Among 14 crystals that contain phosphorus, we look for one with a minimum direct gap of 1.916 eV within 0.060 eV. The minimum direct gap is calculated for one candidate at a time with r2SCAN+rVV10 in the unnamed code. The mean atomic mass of each candidate is already known and is listed below.

| candidate | structure | mean atomic mass (u) |
|---|---|---|
| RuP2 | Pnnm | 54 |
| Ta2PdP3F3 | Cm | 69 |
| In5As3P2 | R3m | 86 |
| GaB2PN2 | Amm2 | 25 |
| Sc2PBrCl2 | P2/m | 45 |
| GaAsP2Se6 | R3 | 68 |
| NaPN2 | I-42d | 20 |
| GaAsP2Te6 | R3 | 97 |
| GaAsP2S6 | R3 | 40 |
| Ba3BPO3 | P6_3/mmc | 63 |
| SiSnPb2P4 | I-4 | 86 |
| AlGa5P6 | R3 | 47 |
| SnPBr | P3m1 | 77 |
| Ca4P2O | I4/mmm | 34 |

The choice of candidates is guided by earlier results for crystals that contain phosphorus. In these, the minimum direct gap is mostly smaller when the mean atomic mass is higher.

1. Candidate 1 is SiSnPb2P4. Its minimum direct gap is 0.562 eV.
2. Since the value is too low, Ba3BPO3 is taken next for its lower mean atomic mass of 63 u. The result is 1.944 eV.

This value is within the tolerance. The search ends with this crystal, after two runs.